Which of 11 crystals of three elements has a volume per atom of 11.6 Å³, within 0.3 Å³? I calculate the volume per atom one candidate at a time with PBE+U in VASP 6.6.1.

Below, I list the known mean atomic mass of every candidate.

| candidate | mean atomic mass (u) |
|---|---|
| Eu2NiSi12 (P4/nbm) | 46.64 |
| Fe2NiO4 (I4_1md) | 33.48 |
| Gd4Cu5P7 (I-42m) | 72.72 |
| TlCuSe2 (I-42d) | 106.47 |
| K2Mn4O7 (P-31m) | 31.53 |
| Ni5CuO8 (R-3m) | 34.64 |
| ZnNi5O8 (F-43m) | 34.77 |
| Na4NiO3 (Cc) | 24.83 |
| DyFeO3 (Pnma) | 53.27 |
| Cs2Mn3O4 (C2/c) | 54.96 |
| RbMn2F6 (Imma) | 34.37 |

I rely on a trend from earlier results for crystals of three elements: those whose mean atomic mass is higher mostly have a volume per atom that is larger.

My first run is for Fe2NiO4. The volume per atom is 11.1 Å³. Below the target, so the next candidate should have a higher mean atomic mass. ZnNi5O8, at 34.77 u, gives 10.2 Å³. The run for ZnNi5O8 goes against the tendency. Other factors besides the mean atomic mass matter. Since the value falls short, I move to a higher mean atomic mass and choose DyFeO3 (53.27 u). The result is 11.5 Å³. This is the crystal I was looking for, so the search ends here.